Finding the biaxial strain in its plane that gives PbIF (single layer) a chosen mean nearest-neighbour distance

This section asks what biaxial strain in its plane brings the mean nearest-neighbour distance of PbIF (single layer) to 2.8613 Å. A tolerance of 0.0010 Å applies, and the calculations use PBE in GPAW. Runs can be carried out at -1.5, -0.75, 0, +0.75 and +1.5 %, and at no other setting.

A first run at −0.75 % gives 2.8482 Å.

Because stretching a crystal usually moves its atoms apart, the search can respond to a value that is too low in a definite way. It continues with +0.75 %. That run gives 2.8615 Å.

This lies within the tolerance of the target, and the search ends.

By interpolating between the runs, a value of precisely 2.8613 Å is expected near +0.727 %.